The target is a band gap of 4.506 eV for ZrHf3O8 (P-4m2), to within 0.009 eV. Runs with PBE in GPAW at different values of the biaxial strain in the (001) plane are used to locate it. The available settings for this search are -3, -2, -1 and 0 %, so the answer has to be taken from these alone.

Starting at 0 %, we obtain 4.321 eV. The starting setting was at one end of the range, and the value it produced is too low. This leaves only settings on one side to try. We therefore continue with -1 %, which yields 4.391 eV. From a straight line through the latest two values, the target falls at roughly -2.6 %. Running the nearest setting, -3 %, gives 4.509 eV. This is within the tolerance, and the search ends with three runs in total.

For reference, every run from the preceding steps is collected here in chronological order.

| strain (%) | band gap (eV) |
|---|---|
| 0 | 4.321 |
| -1 | 4.391 |
| -3 | 4.509 |